Target: a density of 4.94 g/cm³ ± 0.01 g/cm³ for SiGe7 (P-4m2). Setting varied: strain along [100] under uniaxial stress. Method: Tersoff, run in LAMMPS. Runs are possible only at the following settings: -1, 0, +1 and +2 %.

A first run at 0 % yields 5.00 g/cm³. So far the value is too high, and stretching a crystal usually lowers its density. Hence the next run uses +2 %. Result: 4.94 g/cm³. That is within the tolerance. The search stops here, after two runs.